Which biaxial strain in the (001) plane gives AlGaAu (half-Heusler) a volume per atom of 18.796 Å³, to within 0.030 Å³? This is determined by calculations with WC in SIESTA. The choice of setting is restricted to 0, +1.5, +3 and +4.5 %.

The first run, at 0 %, gives 18.618 Å³. Stretching a crystal usually gives it more volume. With the value too low, +1.5 % is the next setting, and it yields 18.798 Å³. That meets the target of 18.796 Å³. Search complete. An interpolation between the runs gives about +1.48 % for exactly 18.796 Å³.